Using PBE in FLEUR MaX-R8.1, I searched for the strain along [11-20] under uniaxial stress at which GaAlN2 (P3m1) has a band gap of 3.000 eV, with a tolerance of 0.004 eV. The geometries come from an earlier relaxation with LDA. Because the available runs cover just -2.25, -1.5, -0.75 and 0 %, the question can only be answered to the resolution of these settings.

The search began with a run at 0 %, giving 3.051 eV. The first run used the setting at one end of the available range, and the value it gave was too high. This meant that only the settings on one side of it were left to try, so the next run used -1.5 %, which gave 3.002 eV. This is close enough to 3.000 eV to meet the tolerance, and so the search ended.